### Target minimum direct gap for SiGe (wurtzite): a search over thickness of a hydrogen-capped film with (10-10) faces

I search for the thickness of a hydrogen-capped film with (10-10) faces that brings the minimum direct gap of SiGe (wurtzite) to 1.7 eV ± 0.1 eV, calculating with GLLB-SC in GPAW. The crystal structures were relaxed beforehand with PBEsol. Runs are available at 6.8, 10.1, 13.5 and 16.9 Å and at no other settings.

At 16.9 Å, the result is 1.1 eV.
My first run used the setting at one end of the range, and its result came out too low. That leaves only settings on one side, so I ran 10.1 Å next, which gives 1.3 eV.
Since the last step helped but did not suffice, I go further, to 6.8 Å, and obtain 1.7 eV.
The value is close enough to 1.7 eV, so I end the search after three runs.

I summarise all of these runs in the following table, in the order made.

```
thickness (Å)  minimum direct gap (eV)
16.9                               1.1
10.1                               1.3
6.8                                1.7
```